Runs with r2SCAN in VASP are used to find the pressure at which ZrHf2N2 (R3m) reaches a lattice parameter a of 3.2074 Å. A deviation of up to 0.0020 Å is accepted. The settings available for runs are 0, 2.5, 5 and 10 GPa, and no others.

We start at 0 GPa. The result is 3.2188 Å. So far the result is too high. Since pressure usually shortens the lattice parameters, the next run uses 2.5 GPa. The result is 3.2065 Å. This is within the tolerance of the target, 3.2074 Å. The search ends here, after two runs.